**On the strain along [001] under uniaxial stress required for a chosen density in LaMnGe (P4/nmm)**

The aim is to find the strain along [001] under uniaxial stress at which LaMnGe (P4/nmm) has a density of 7.458 g/cm³, to within 0.005 g/cm³. Each run uses LDA in the unnamed code. The accessible settings are limited to -2, -1, 0, +1 and +2 %.

At 0 %, the starting point, the result is 7.487 g/cm³. It is established that stretching a crystal usually lowers its density. With the value so far too high, the search continues at +1 %. The result is 7.461 g/cm³. The search ends here, after two runs. The result is within the tolerance.